Finding the share of Si replaced by Ge that gives VNi2Pd3Si3 (Amm2) a chosen formation energy

Let's find the share of Si replaced by Ge at which the formation energy of VNi2Pd3Si3 (Amm2) hits -0.466 eV/atom, within 0.008 eV/atom. We use GPAW with PBEsol for each run. The list of possible settings is short: 0, 33.3, 66.7 and 100 %. Nothing outside that list can be run.

A first run at 100 % gives -0.344 eV/atom.

Since the first run sat at one end of the range and its value was already too high, there is only one direction left to go. So we move to 33.3 %, which gives -0.466 eV/atom. That falls within the tolerance, so we are done.